Searching crystals of two elements for a target band gap

The aim is to find, among 13 crystals of two elements, one with a band gap of 6.90 eV, to within 0.30 eV. Candidates are calculated one after another with evGW0@r2SCAN, using VASP. All structures used here come from an earlier relaxation with HSE06+D3. Below, the candidates are listed with their known mean atomic masses.

| candidate | structure | mean atomic mass (u) |
|---|---|---|
| GaS | P6_3/mmc | 50.9 |
| Sb2Se3 | Pnma | 96.1 |
| HgCl2 | Pnma | 90.5 |
| ZrSe2 | CdI2 type | 83.1 |
| Bi2Te3 | R3m | 160.2 |
| HgI | I4/mmm | 163.7 |
| SnS2 | P6_3mc | 60.9 |
| ZrS2 | CdI2 type | 51.8 |
| MoS2 | P6_3/mmc | 53.4 |
| HgO | Pnma | 108.3 |
| CS2 | rutile | 25.4 |
| CO2 | Pa-3 | 14.7 |
| SO2 | Aea2 | 21.4 |

The choice is guided by a trend seen earlier for crystals of two elements. Those with a higher mean atomic mass mostly show a smaller band gap.

We start with HgO. Its band gap comes out as 2.87 eV.

The result is too low. We move to a crystal with a lower mean atomic mass, GaS (50.9 u), which gives 2.92 eV.

Below the target. Next is SO2, with a mean atomic mass of 21.4 u, which is lower. The calculation gives 7.50 eV.

From the last two results, a straight line meets the target at a mean atomic mass of roughly 25.3 u. Among those left, CS2 is nearest with 25.4 u, and its result is 6.42 eV.

The runs are finished, with no crystal reaching the target. The search rule and the results collected so far suggest a mean atomic mass between 21.4 u and 25.4 u. Among the candidates not yet tried, none falls between these two values. The best result came from CS2, at 6.42 eV.